Using PBE in SIESTA 5.4.2, I looked for the pressure at which the Fermi velocity of NiSi2 (fluorite) equals 6.44 ×10⁵ m/s to within 0.03 ×10⁵ m/s. The settings available to me were limited to 0, 4, 8, 12 and 16 GPa.

At 4 GPa, the result is 6.87 ×10⁵ m/s. Too high, but a single run does not show which way the value moves. A second run at 0 GPa gives 6.99 ×10⁵ m/s.

The linear estimate from the last two runs is about 18.3 GPa. The nearest setting I can use is 16 GPa, which gives 6.42 ×10⁵ m/s. That is close enough to the target of 6.44 ×10⁵ m/s, so the search ends after three runs.